## Screening films that contain germanium for a target ionisation energy

Among 10 films that contain germanium, the search is for one with an ionisation energy of 4.789 eV within 0.100 eV, using PBE calculations in GPAW 26.7.0, one candidate at a time. The table below lists the mean nearest-neighbour distance for each candidate, taken from earlier calculations.

| candidate | crystal structure | film | mean nearest-neighbour distance (Å) |
|---|---|---|---|
| AuGe2SbTe5(11-20) | P3m1 | 4.2 Å | 2.7220 |
| Ge2N2O(110) | Imm2 | 5.9 Å | 1.7902 |
| SiGe5C2(11-20) | – | 7 Å, Si at the surface | 2.0864 |
| Ge5S4O6(0001) | – | 10 Å, S at the surface | 1.8916 |
| ZrGeO4(001) | – | 11 Å, O at the surface | 1.8574 |
| Si2GeSnC2(11-20) | P3m1 | 3.5 Å | 1.9356 |
| ZnGeO3(11-20) | R-3 | 5.0 Å | 1.8803 |
| Ge2SnPb(11-20) | P3m1 | 4.5 Å | 2.6825 |
| Ge3C(11-20) | R3m | 7.3 Å | 2.1067 |
| Si2GeC(11-20) | R3m | 3.4 Å | 1.9443 |

Among films that contain germanium, a larger mean nearest-neighbour distance has mostly gone with a lower ionisation energy in earlier results. The choice of candidates follows this trend. For Ge2SnPb(11-20), the first candidate, the ionisation energy comes out as 4.587 eV. With the result too low, SiGe5C2(11-20) is chosen for its smaller mean nearest-neighbour distance of 2.0864 Å. It yields 4.676 eV. This is too low, so a crystal with a smaller mean nearest-neighbour distance is next: Si2GeC(11-20), with 1.9443 Å. It gives 4.796 eV. Thus the crystal being looked for is found after three runs.